To find the biaxial strain in the (001) plane at which the volume per atom of Ba4Ti5PbO15 (P4/mmm) comes to 13.124 Å³ (within 0.020 Å³), I did a series of PBE calculations with Quantum ESPRESSO 7.5. Keep in mind that the calculations can only be done at 0, +0.75, +1.5 and +2.25 %.

At +2.25 %, the first result was 13.267 Å³. With the current value too high, and given that stretching a crystal usually gives it more volume, the sensible next step was +0.75 %. It produced 13.011 Å³. The last two runs, joined by a straight line, point to roughly +1.41 %. I used +1.5 %, the closest available, and it gave 13.137 Å³. That was close enough, so the search ended after three runs.

All of the runs above are collected here in the order I ran them.

| strain (%) | volume per atom (Å³) |
|---|---|
| 2.25 | 13.267 |
| 0.75 | 13.011 |
| 1.5 | 13.137 |